The lattice parameter c of Zn4Te3Se (Amm2) depends on the share of Zn replaced by Ga. We look for the share of Zn replaced by Ga that gives 11.930 Å, within 0.008 Å. For this we run PBEsol calculations in GPAW 26.7.0. The calculations can be done only at 0, 6.25, 12.5 and 25 %.

The first setting tried is 0 %. It yields 11.886 Å. The first run was made at an extreme setting. Its result was too low. That leaves only the settings on one side. The next choice is 12.5 %, which gives 11.981 Å.

The last two runs give a linear estimate of about 5.8 %. The nearest available setting is 6.25 %. There we get 11.933 Å. This result matches 11.930 Å within the tolerance. So the search is complete.